The question is this. At what biaxial strain in its plane does the film height of Hf4Te5Se3 (single layer) reach 3.67 Å, within 0.01 Å? We answer it with r2SCAN calculations in VASP. Calculations can be run at -0.75, 0, +0.75 and +1.5 %, and at no other setting.

The first run is at 0 %. It gives 3.64 Å. This falls short of the target. One result alone does not show the direction, so the next run is at +0.75 %. It returns 3.61 Å. From the last two runs, a linear estimate gives roughly −0.75 %. The closest setting we can use is −0.75 %. There the value is 3.67 Å. That is close enough to 3.67 Å. The search stops after three runs.